### Candidates for a given shear modulus from crystals of space group C2/m

The goal is to find, among 12 crystals of space group C2/m, a crystal with a shear modulus of 31.57 GPa. A deviation of 5.00 GPa is accepted. The shear modulus of each candidate is computed separately with PET-OMAD-S in UPET. Earlier calculations provide one formation energy per candidate. The table lists these values.

\begin{tabular}{lr}
\hline
candidate & formation energy (eV/atom) \\
\hline
Zr2Nb4C3 & -0.573 \\
ZrTiC2 & -0.861 \\
Ge8TeSe7 & -0.215 \\
Zr6C5 & -0.922 \\
LaSc4InN6 & -1.449 \\
Ba3Ge2Pb7 & -0.360 \\
HfW2SnS8 & -0.748 \\
Hf6C5 & -0.974 \\
Hf2W5N7 & -0.572 \\
AgAu4 & -0.023 \\
Ti6C5 & -0.939 \\
Hf4CuAu & -0.302 \\
\hline
\end{tabular}

For crystals of space group C2/m, earlier results link the formation energy and the shear modulus. Where the formation energy is higher, the shear modulus is mostly lower. This guides the selection.

The search begins with Zr6C5, which gives a shear modulus of 127.57 GPa.

The result exceeds the target. So we choose Ge8TeSe7, whose formation energy is higher at -0.215 eV/atom. Its result is 32.03 GPa.

This crystal fulfils the target of 31.57 GPa. The search is complete.